## Searching among crystals of 5 elements for a target formation energy

The search covers 10 crystals of 5 elements, of which one with a formation energy of -2.21 eV/atom, to within 0.10 eV/atom, is required. Each candidate is calculated individually with PBEsol in the unnamed code. For each candidate, the volume per atom has been determined in earlier calculations. These values are collected below.

```
candidate,structure,volume per atom (Å³)
HfSi3Ge2Sn2O16,Pmm2,9.9
MgCu2SiSe3S,Cm,20.7
Hf2CoNiPt2Si4,Cm,14.4
BaCaScTaO6,F-43m,13.3
Cs4NaLiCo2F12,R3m,16.2
Cu3AgGe4P4S4,R3m,19.1
CdAg2PbTeS3,Cm,26.5
Ti2Al2Cu2PtIr,P-4m2,13.9
Zn4AsPH2O10,P1,11.2
BaAlBO3F2,P-62c,11.9
```

Previous results for crystals of 5 elements indicate that the formation energy is mostly higher where the volume per atom is larger. This relation informs the selection. The first candidate is MgCu2SiSe3S, for which the formation energy comes out as -0.57 eV/atom. The result lies above the target. A candidate with a smaller volume per atom is therefore selected, namely Ti2Al2Cu2PtIr, at 13.9 Å³, and its calculation yields -0.69 eV/atom. Since the value exceeds the target, the next candidate should have a smaller volume per atom. The choice falls on HfSi3Ge2Sn2O16 (9.9 Å³), which gives -2.23 eV/atom. This identifies the crystal sought, and the search concludes after three runs.